Which of 11 crystals that contain bromine has a density of 3.462 g/cm³, within 0.300 g/cm³? To find out, we run PBE calculations in VASP 6.6.1, one candidate per run. The table gives the mean atomic mass for all the candidates, known beforehand.

| candidate | structure | mean atomic mass (u) |
|---|---|---|
| Be7Br | Fm-3m | 18 |
| Te2Br3 | P-3m1 | 99 |
| Sn3Br | P4/mmm | 109 |
| HfBr2 | fluorite | 113 |
| Ba3Br2 | P-3m1 | 114 |
| Sn2H3Br | P4mm | 53 |
| HfBr | rock salt | 129 |
| Ta3Br2 | R-3c | 141 |
| ZrBr2Cl | P6/mmm | 72 |
| H4BrN | P-43m | 16 |
| RuBrCl4 | P4/mmm | 54 |

So for crystals that contain bromine, earlier results say the mean atomic mass and the density mostly rise together. A higher mean atomic mass tends to mean a higher density, and we pick on that basis.

First up is Sn3Br, at 6.378 g/cm³.

The value is too high. A crystal with a lower mean atomic mass is taken next, ZrBr2Cl (72 u), and gives 3.331 g/cm³.

Here we have it: this crystal is the one we wanted.